## Finding a target band gap among crystals of space group Cm

The target is a band gap of 0.717 eV, with a tolerance of 0.100 eV, among 12 crystals of space group Cm. Each candidate is calculated separately with HSE06 in VASP 6.6.1. Before these calculations, the structures had been relaxed with PBE+D3(BJ).

The table below gives the known mean atomic mass of each candidate.

| candidate | mean atomic mass (u) |
|---|---|
| WMo3S8 | 60.7 |
| AlAuBr2Cl2 | 75.8 |
| AlAgBr2Cl2 | 60.9 |
| Bi2Sb2TeSe3S2 | 109.0 |
| In6Te4SeS | 109.2 |
| MgCdBr2Cl2 | 61.2 |
| W2Se3S | 106.1 |
| ZrHfSe2S2 | 82.0 |
| W3SeS5 | 87.9 |
| AlCuBr2Cl2 | 53.5 |
| Sb4Te3S3 | 96.6 |
| Bi2Sb2Te3S3 | 114.0 |

The choice follows a trend seen in earlier results for crystals of space group Cm: those with a higher mean atomic mass mostly have a smaller band gap.

1. Starting with W3SeS5, the calculated band gap is 1.481 eV.
2. Too high. The next candidate is Sb4Te3S3, whose mean atomic mass is higher at 96.6 u, and it gives 0.723 eV.

With this result inside the tolerance, the search is complete after two runs.